## Finding the biaxial strain in the (110) plane that gives AlB3N4 (P-4m2) the wanted mean nearest-neighbour distance

The question is at which biaxial strain in the (110) plane the mean nearest-neighbour distance of AlB3N4 (P-4m2) reaches 1.6127 Å, within 0.0020 Å. We answer it with LDA calculations in VASP. Runs exist for -3, -1.5, 0, +1.5 and +3 %. Those are the only settings we can pick from.

Starting at −1.5 %, the result is 1.6030 Å. The value so far is too low. We know that stretching a crystal usually moves its atoms apart, so the next setting should lie on the side that corrects this. That points to +1.5 %, which gives 1.6239 Å. Using a straight line through the two latest runs, we'd expect the target at about −0.1 %. We run the nearest setting, 0 %, and get 1.6134 Å. This result is within the tolerance, which ends the search.

The runs from the steps above are collected in the table below, in order.

| strain (%) | mean nearest-neighbour distance (Å) |
|---|---|
| −1.5 | 1.6030 |
| 1.5 | 1.6239 |
| 0 | 1.6134 |